## On locating a prescribed formation energy among crystals that contain titanium

Among 14 crystals that contain titanium, a crystal is sought whose formation energy is −1.555 eV/atom, to within 0.100 eV/atom. For this purpose the formation energy is calculated candidate by candidate with PW91 using SIESTA. The mean nearest-neighbour distance of each candidate is known from earlier calculations and is listed in the table below.

\begin{tabular}{lr}
\hline
candidate & mean nearest-neighbour distance (Å) \\
\hline
BaTi2PbO6 (P4/mmm) & 2.164 \\
Sr2TiRuS6 (I4/m) & 2.529 \\
TiTaN2 (P-6) & 2.069 \\
HfTiC2 (R-3m) & 2.237 \\
Ti3VC2N2 (Cm) & 2.102 \\
Sr2TiSnO6 (Pmm2) & 2.114 \\
Li2ZrTi (Imma) & 2.926 \\
ZrTiSiGe (P2\_1) & 2.584 \\
TiAl4Mo (Amm2) & 2.689 \\
TiV2WO8 (Pm) & 1.919 \\
TiIr2WO8 (Pm) & 1.955 \\
TiNbAl4 (Amm2) & 2.735 \\
TiAl2Cu (P4/mmm) & 2.736 \\
Ca2TiSiO6 (Fm-3m) & 1.985 \\
\hline
\end{tabular}

The choice is guided by a trend seen in earlier results for crystals that contain titanium: among them, a larger mean nearest-neighbour distance mostly goes with a higher formation energy. A value of −0.307 eV/atom results for TiAl4Mo, the first candidate. Since the value exceeds the target, a candidate with a smaller mean nearest-neighbour distance is chosen, namely HfTiC2 (2.237 Å). The calculation yields −0.967 eV/atom. The value is too high. The next candidate is therefore TiTaN2, whose mean nearest-neighbour distance is smaller, at 2.069 Å, and for which −1.621 eV/atom is obtained. With this, the crystal that was sought has been found.